# Finding the share of Zn replaced by Cd that gives MgZn3O4 (Pm) a chosen density

For MgZn3O4 (Pm), we search for the share of Zn replaced by Cd that brings the density to 5.33 g/cm³, accepting any result within 0.04 g/cm³. All runs use PBEsol in VASP 6.6.1. Runs are available at 0, 33.3, 66.7 and 100 % and at no other settings.

We begin at 100 % and obtain 5.85 g/cm³. With the first run at a limit of the range and its value too high, the remaining choices all lie on one side. The run at 66.7 % yields 5.65 g/cm³.

From the last two results, a linear estimate places the target at roughly 13 %. The run at 0 %, the nearest available setting, yields 4.98 g/cm³. At 33.3 %, the available setting closest to the linear estimate of 35 % from the last two runs, the result is 5.35 g/cm³. That is within the tolerance, and the search stops here, after four runs in total.